### Selecting one of the crystals of space group P-3m1 that contain fluorine by its maximum zone-centre phonon frequency without LO shift

Which of 8 crystals of space group P-3m1 that contain fluorine has a maximum zone-centre phonon frequency without LO shift of 394.7 cm⁻¹, within 10.0 cm⁻¹? The maximum zone-centre phonon frequency without LO shift is calculated for one candidate at a time with PBEsol in the unnamed plane-wave code.

The candidates and their bulk modulus, as found in earlier calculations, are as follows.

```
candidate	bulk modulus (GPa)
BaCa2F6	74.1
Ba2SrF6	64.5
Rb4NbGaF12	13.9
SrCd2F6	93.5
Rb4TaGaF12	13.9
Cs5RbF6	25.9
Ca2PbF6	81.0
Rb4VGaF12	13.8
```

The choice is guided by a trend seen in earlier results for crystals of space group P-3m1 that contain fluorine: those with a higher bulk modulus mostly show a lower maximum zone-centre phonon frequency without LO shift.

The calculation for SrCd2F6, the first candidate, gives 364.4 cm⁻¹. That is too low, so a crystal with a lower bulk modulus comes next: Ca2PbF6, whose bulk modulus is 81.0 GPa. It gives 387.7 cm⁻¹. This meets the target: Ca2PbF6 gives 387.7 cm⁻¹. In all, two runs were needed.